To identify the pressure giving a lattice parameter a of 6.080 Å (tolerance 0.020 Å) for Nb6P5C (P2/m), we performed CHGNet 0.3.0 calculations in the chgnet package at several settings. Runs are available at 0, 3, 6 and 9 GPa and at no other settings.

Starting at 6 GPa, we obtain 6.358 Å. Given that pressure usually shortens the lattice parameters, and that the value found so far is too high, the search continues at 9 GPa. The result there is 6.089 Å. With the target of 6.080 Å now matched within the tolerance, the search ends after two runs.